The question is at which strain along a shortest lattice vector under uniaxial stress the mean nearest-neighbour distance of PbO (single layer) reaches 2.3502 Å, within 0.0006 Å. I answered it with PET-OMat-S calculations in UPET. Only 0, +0.5, +1 and +2 % are available as settings for the runs, so intermediate values can't be checked directly.

At 0 %, the first calculation comes out at 2.3555 Å. That first value was too high, and because it came from the setting at the edge of the range, there's just one direction left to try. +0.5 % came next and gave 2.3533 Å.

A straight line through the last two runs hits the target at about +1.20 %. The nearest setting available is +1 %, which gives 2.3505 Å. That meets the target: +1 % gives 2.3505 Å, against 2.3502 Å, after three runs.

For reference, this table lists every run from above in the order they were done.

```json
[
  {"strain (%)": 0, "mean nearest-neighbour distance (Å)": 2.3555},
  {"strain (%)": 0.5, "mean nearest-neighbour distance (Å)": 2.3533},
  {"strain (%)": 1, "mean nearest-neighbour distance (Å)": 2.3505}
]
```